Which of the 13 crystals of space group Imm2 that contain sulfur reaches a band gap of 1.09 eV, within 0.07 eV? The candidates are calculated in turn with PBEsol, using Quantum ESPRESSO.

Values of the formation energy from earlier calculations are available for all candidates and are listed below.

\begin{tabular}{lr}
\hline
candidate & formation energy (eV/atom) \\
\hline
Cd2HgS3 & -0.476 \\
Zn2BeS3 & -0.906 \\
Zn3SeS2 & -0.765 \\
MgHg4Se4S & -0.406 \\
NbSbCS & -0.051 \\
Cd2HgSeS2 & -0.462 \\
Zn5TeSe3S & -0.616 \\
Cd3Se2S & -0.577 \\
Hg3Se2S & -0.186 \\
Zn5TeSe2S2 & -0.642 \\
ZrHfS & -1.147 \\
MgCd2S3 & -0.892 \\
Hg5TeSeS3 & -0.154 \\
\hline
\end{tabular}

The choice is guided by earlier results for crystals of space group Imm2 that contain sulfur, which show that those with a higher formation energy mostly have a smaller band gap. For MgHg4Se4S, taken first, the result is 0.00 eV. This is too low, so a crystal with a lower formation energy is chosen next: Zn3SeS2, with a formation energy of -0.765 eV/atom. It gives 1.70 eV. According to a straight line through the last two points, the target lies at a formation energy of about -0.636 eV/atom. The remaining candidate closest to this is Zn5TeSe2S2 (-0.642 eV/atom), giving 1.05 eV. This crystal is therefore the one that was sought, and the search ends here.